Which share of Ta replaced by Nb gives TaN (P-62m) the wanted density

We search for the share of Ta replaced by Nb that brings the density of TaN (P-62m) to 14.4 g/cm³, with a tolerance of 0.3 g/cm³. Each run uses PBEsol in GPAW 26.7.0. The calculations can be set up for the following settings and no others: 0, 16.7, 50, 83.3 and 100 %.

Starting at 100 % gives 7.9 g/cm³. The first result, taken at an end of the range, was too low. This leaves only one direction open. Running with 50 % gives 11.2 g/cm³.

From the last two runs, a linear estimate gives roughly 2 %. The nearest setting is 0 %, with a result of 14.4 g/cm³. The value is close enough to the target, so the search ends after three runs.